At which share of Co replaced by In does the volume per atom of LiCoO2 (R-3m) reach 10.9 Å³, within 0.2 Å³? This is answered here by calculations with PBEsol in the unnamed plane-wave code. For reference, the available settings are 0, 33.3, 66.7 and 100 %, and no others.

A first run is made at 66.7 %. The result is 10.0 Å³.

Since the result is too low and the direction is not yet known, the next run is at 100 %. It yields 10.9 Å³.

This lies within the tolerance, so the search ends after two runs.